# The biaxial strain in the (001) plane at which Zn2BeHgTe4 (C2) reaches a given minimum direct gap

Search for the biaxial strain in the (001) plane that brings the minimum direct gap of Zn2BeHgTe4 (C2) to 0.71 eV, within 0.01 eV. The values are calculated with PBEsol in GPAW 26.7.0. The calculations can be done at 0, +0.8, +1.6 and +2.4 % and at no other setting.

Start at 0 %. Result: 0.97 eV. The first run used a setting at one end of the range. Its result was too high. Only settings on one side remain. The next run uses +0.8 % and gives 0.90 eV. A straight line through the last two runs reaches the target at about +2.97 %. The nearest available setting is +2.4 %. It gives 0.71 eV. The tolerance is met. The search stops here.